At which strain along [001] under uniaxial stress does VO2 (rutile) reach a uniaxial stress of 4.9 GPa, within 0.7 GPa? I worked this out with PBEsol calculations in GPAW 26.7.0. Keep in mind that the calculations can only be done at -2, -1, +1 and +2 %.

The first run, at -2 %, gave -6.7 GPa. With the current value too low, and given that more stretching needs more tensile stress, the sensible next step was +1 %. It produced 3.5 GPa. Moving further in the same direction, to +2 %, gave 6.9 GPa. Neither of the adjacent settings +1 % and +2 % gets within the tolerance, although 4.9 GPa lies between what they give. The best of them is +1 %, with 3.5 GPa. By linear interpolation the target would be reached at about +1.4 %, which is not one of the available settings.